**Data on Na2Se (antifluorite): volume per atom versus strain along [001] under uniaxial stress**

Calculations with LDA in SIESTA were used to determine at which strain along [001] under uniaxial stress the volume per atom of Na2Se (antifluorite) comes to 24.61 Å³, within 0.04 Å³. Runs are available at -3, -1.5, 0, +1.5 and +3 % and at no other settings, which means the setting in question can only be one of these.

At 0 %, the first value obtained is 24.71 Å³.

It is known that stretching a crystal usually gives it more volume. With the current value too high, this pointed the search toward -1.5 %, and the run there gave 24.53 Å³. Here the search stops short of success: the target 24.61 Å³ lies between the results for -1.5 % and 0 %, with no setting in between, and neither result is within the tolerance. The closer one is -1.5 %, at 24.53 Å³, and linear interpolation suggests about -0.8 %.